This search covers 11 crystals that contain oxygen. The goal is a density of 4.4 g/cm³ within 0.2 g/cm³, and we calculate candidates one at a time using MACE-MPA-0+D3(BJ) in MACE.

The mean atomic mass of each candidate is known beforehand and is shown below.

| candidate | mean atomic mass (u) |
|---|---|
| LaLuAl2O6 (P4/mmm) | 46.4 |
| MgSc4ZnO8 (F-43m) | 28.4 |
| Y4As2O3 (P-6m2) | 61.5 |
| Na4SnO3 (Cc) | 32.3 |
| ZrHfO4 (Pmmn) | 55.6 |
| MgScGaO4 (Imma) | 29.0 |
| Zn5CdO6 (Cm) | 44.6 |
| YInO3 (R32) | 50.3 |
| Si2GeSnO8 (P3m1) | 31.3 |
| AlInO3 (R-3c) | 38.0 |
| SrCaTi2O6 (Cmmm) | 31.9 |

Past results for crystals that contain oxygen point the way: a higher mean atomic mass has mostly come with a higher density, and the choice follows from that.

First up is Si2GeSnO8, with a density of 2.5 g/cm³. Below the target. Zn5CdO6 has a higher mean atomic mass, 44.6 u, and gives 5.8 g/cm³. Drawing a straight line through the last two points, the target should sit at a mean atomic mass near 39.0 u. The closest remaining candidate is AlInO3 at 38.0 u, which gives 6.3 g/cm³. With AlInO3, the result went the wrong way despite the rule of thumb. The mean atomic mass is not the whole story, but we continue. Being too high, this points towards a lower mean atomic mass. The candidate SrCaTi2O6, with a mean atomic mass of 31.9 u, gives 4.5 g/cm³. That matches the target of 4.4 g/cm³, and the search ends after four runs.